Which of the crystals that contain indium has the maximum zone-centre phonon frequency without LO shift we want

Here we have 14 crystals that contain indium, and we want the one whose maximum zone-centre phonon frequency without LO shift is 289.09 cm⁻¹, give or take 20.00 cm⁻¹. The maximum zone-centre phonon frequency without LO shift of each candidate gets calculated with PBEsol in Quantum ESPRESSO, one after the other.

We can write down the bulk modulus for each candidate, since earlier calculations already give it:

| candidate | bulk modulus (GPa) |
|---|---|
| InAlN2 (R3m) | 162.4 |
| Sc2AlInN4 (Cmmm) | 209.3 |
| LiIn2Rh (Heusler) | 105.1 |
| Al2InAs2N (I-4m2) | 85.6 |
| InAg (P6/mmm) | 71.5 |
| In2BP3 (I-4m2) | 85.9 |
| Sc2AlInN4 (P4/mmm) | 200.8 |
| In4As3P (P-43m) | 58.1 |
| AlInO3 (R32) | 202.2 |
| GaIn2As2P (P3m1) | 62.3 |
| YSc2InN4 (R-3m) | 191.8 |
| GaInN2 (P3m1) | 155.1 |
| Al2GaInO6 (P-3m1) | 205.2 |
| InAgO2 (R-3m) | 124.9 |

We can lean on earlier results here. For crystals that contain indium, a higher bulk modulus mostly comes with a higher maximum zone-centre phonon frequency without LO shift.

First up is Al2InAs2N, at 432.70 cm⁻¹. The result exceeds the target, and the search turns to a lower bulk modulus. The choice is In4As3P, at 58.1 GPa, which yields 294.14 cm⁻¹. That matches 289.09 cm⁻¹, so the search ends here after two runs.